This work finds, by PBE+D3(BJ) calculations with GPAW 26.7.0, the biaxial strain in the (0001) plane for which the density of HfSnSe3S (P3m1) equals 6.18 g/cm³ to within 0.03 g/cm³. Within this study, simulations are restricted to -3, -1.5, 0, +1.5 and +3 %.

The first run, at 0 %, gives 6.43 g/cm³.

The value so far is too high. Since stretching a crystal usually lowers its density, the next run uses +1.5 % and gives 6.30 g/cm³.

The linear estimate from the last two runs is about +2.9 %. At +3 %, nearest to it, the result is 6.18 g/cm³.

Since this matches the target of 6.18 g/cm³ within the tolerance, no further runs are needed.

For reference, each run is given below in chronological order.

```
strain (%)	density (g/cm³)
0	6.43
1.5	6.30
3	6.18
```